We sought the strain along [001] under uniaxial stress at which the uniaxial stress of Ni4SiGe3 (Pmn2_1) reaches 1.944 GPa, within 0.400 GPa, using LDA calculations in CP2K. Only the settings -3, -1.5, +1.5 and +3 % are accessible in the present set of runs.

We started at +3 %, which gives 3.825 GPa. At this stage the result was too high. It is known that more stretching needs more tensile stress, so +1.5 % was chosen next, giving 2.098 GPa. No further settings were tried, as this value falls within the tolerance. The search thus required two runs.